# Searching crystals that contain nitrogen for a given density

Calculations with PET-MAD-S 1.6, run in UPET, are made one candidate at a time to find which of 13 crystals that contain nitrogen reaches a density of 10.1 g/cm³, within 0.3 g/cm³.

Already available for all candidates is the mean atomic mass, shown in the table.

```
candidate   structure  mean atomic mass (u)
SrCa3Zn2N4       Amm2                  39.5
ZrTa2Nb3N6       C2/m                  68.0
Sc3AlN4        I4/mmm                  27.2
Na4PI2N          P3m1                  48.8
Mg2MoN2Cl       P-6m2                  34.7
AlBSbN            R3m                  43.4
GeSn2N4        P2_1/m                  52.3
Sc3InN          Pm-3m                  52.7
ZrWN2           P-6m2                  75.8
HfWMo2N4         P2/m                  76.3
ZrHf4N5          R-3m                  87.5
Mo2N             R-3m                  68.6
Al5Ga3P4N4         P1                  32.8
```

The choice here is guided by earlier results for crystals that contain nitrogen: a higher mean atomic mass mostly comes with a higher density.

We start with SrCa3Zn2N4, which gives 3.9 g/cm³. This is too low, so a crystal with a higher mean atomic mass is tried next: HfWMo2N4, whose mean atomic mass is 76.3 u. It gives 12.1 g/cm³. Next comes ZrTa2Nb3N6, whose mean atomic mass of 68.0 u is closest to the linear estimate of 67.3 u. Its result is 10.2 g/cm³. That matches the target of 10.1 g/cm³, so this is the crystal that was sought.